### Finding a crystal with a chosen density among crystals of space group Cmmm that contain selenium

This search covers 9 crystals of space group Cmmm that contain selenium. The goal is a density of 5.09 g/cm³, within 0.08 g/cm³. Candidates are calculated one at a time with PBEsol in SIESTA. The following table gives the known mean atomic mass of every candidate.

```
candidate   mean atomic mass (u)
Mg3ZnSe2S2                  45.0
Mg3ZnSe4                    56.8
GaIn3Se4                    91.3
GeSnSe4                     84.5
AlWSe2S2                    72.1
HfSnSe4                    102.2
AlWSe4                      87.8
Ta2Se5                     108.1
BiSbSeO2                    88.3
```

Earlier results for crystals of space group Cmmm that contain selenium show a trend. Those with a higher mean atomic mass mostly have a higher density. We use this to choose the next candidate.

The first candidate is Mg3ZnSe2S2. Its density comes out as 3.96 g/cm³. The result is below the target. The next candidate should have a higher mean atomic mass. We take AlWSe2S2, whose mean atomic mass is 72.1 u. It gives 5.93 g/cm³. A linear estimate from the last two results points to a mean atomic mass near 60.5 u. The closest remaining candidate is Mg3ZnSe4 (56.8 u). The result is 4.64 g/cm³. The search ends here without a match. Based on the results so far and the rule that guided the search, the wanted crystal should have a mean atomic mass between 56.8 u and 72.1 u. None of the untried candidates has a mean atomic mass in that range. The closest result was that of Mg3ZnSe4, with 4.64 g/cm³. The search took three runs in total.